For Ba2ZrTiO6 (P4/mmm), find the biaxial strain in the (001) plane that gives a volume per atom of 14.11 Å³, to within 0.04 Å³. You compute each setting with rigid-ion Morse in LAMMPS 22 Jul 2025. Only the settings -2, -1, 0, +1 and +2 % are available for runs.

You start at 0 % and obtain 13.77 Å³. So far the result is too low. We know that stretching a crystal usually gives it more volume. This tells us which side to search, and the next run uses +1 %, which gives 13.95 Å³. A straight line through the two latest points meets the target at roughly +1.9 %. At +2 %, the nearest setting, the result is 14.14 Å³. This lies within the tolerance, so the search stops.

The table below lists every run described above, in the order in which they were made.

| strain (%) | volume per atom (Å³) |
|---|---|
| 0 | 13.77 |
| 1 | 13.95 |
| 2 | 14.14 |